# Screening crystals that contain sulfur by minimum direct gap

Which of 13 crystals that contain sulfur has a minimum direct gap of 0.77 eV, within 0.04 eV? Candidates are calculated one at a time, using rVV10 in the unnamed plane-wave code.

The mean nearest-neighbour distance of every candidate is known from earlier calculations. It is listed below.

```
candidate   structure  mean nearest-neighbour distance (Å)
Sc2Ge2S5        P-3m1                               2.6294
H3C3S          P2_1/c                               1.2473
HfS2             Pa-3                               2.5888
BeSnS2          P-6m2                               2.3189
SiPS3              Pc                               2.1175
Nb2S5            Pmmn                               2.2801
H5C9SClO          P-1                               1.2760
SnSeS            P2/m                               2.6853
Hf3TiSe3S5       P3m1                               2.5732
H3C4S2NO          P-1                               1.3053
W2Mo2Se3S5       P3m1                               2.4731
InSbS            C2/m                               2.6790
Pb2SeS         P4/nmm                               3.0203
```

Among crystals that contain sulfur, a larger mean nearest-neighbour distance mostly goes with a smaller minimum direct gap. Earlier results show this. The choice of candidate follows it. The opening candidate, Nb2S5, yields 0.89 eV. The value lies above the target. A candidate with a larger mean nearest-neighbour distance is needed. Hf3TiSe3S5, at 2.5732 Å, gives 0.28 eV. Linear estimate for the mean nearest-neighbour distance: about 2.3378 Å. Nearest remaining candidate: BeSnS2, at 2.3189 Å. Result: 1.28 eV. The linear estimate calls for a mean nearest-neighbour distance near 2.4486 Å. The closest remaining candidate is W2Mo2Se3S5, with 2.4731 Å. The result is 0.76 eV. This crystal meets the target of 0.77 eV. The search stops.